The question here is which of 10 crystals of space group P3_221 has a density of 2.452 g/cm³, within 0.200 g/cm³. The density is calculated for one candidate at a time with PET-OMat-S in UPET 0.3.1. Already known for every candidate, the mean atomic mass is given in the following table.

| candidate | mean atomic mass (u) |
|---|---|
| CdTe | 120 |
| HgTe | 164 |
| TiO2 | 27 |
| CO2 | 15 |
| SnO2 | 50 |
| SiO2 | 20 |
| GeO2 | 35 |
| HgSe | 140 |
| AlPO4 | 20 |
| HfO2 | 70 |

For crystals of space group P3_221, a higher mean atomic mass has mostly been found together with a higher density in earlier results. The search uses this to decide which candidate to calculate next. The first candidate is HgTe, whose density comes out as 8.061 g/cm³. With the last result too high, SiO2 is chosen next for its lower mean atomic mass of 20 u. Its calculation gives 2.502 g/cm³. This crystal satisfies the target within the tolerance, which ends the search after two runs.